**Finding the pressure that gives Ga2O3 (R-3c) the wanted lattice parameter c**

For Ga2O3 (R-3c), I'm looking for the pressure that gives a lattice parameter c of 13.3089 Å ± 0.0100 Å, using PBEsol in VASP. The settings we could run are 0, 3, 6 and 12 GPa. Nothing in between was computed.

Run 1 at 12 GPa comes out at 13.1810 Å.

Pressure usually shortens the lattice parameters. Given that the value is too low, 6 GPa is the sensible next setting, and it gives 13.3132 Å. This one is inside the tolerance, and the search ends with two runs.